To find the biaxial strain in the (001) plane at which the mean nearest-neighbour distance of Ca2LiMg (Heusler) comes to 3.399 Å (within 0.001 Å), I ran PET-OMAD-S calculations in UPET. As for the grid, it covers -1.5, -1, -0.5 and 0 % and nothing in between, since no other settings could be run.

I began at -1 % and got 3.395 Å. Here the physics helps: stretching a crystal usually moves its atoms apart. With the current value too low, the search moves to 0 %, giving 3.404 Å. Drawing a straight line through the last two points puts the target near -0.56 %. At -0.5 %, the closest setting available, the result is 3.399 Å. That matches 3.399 Å within tolerance, so the search is done.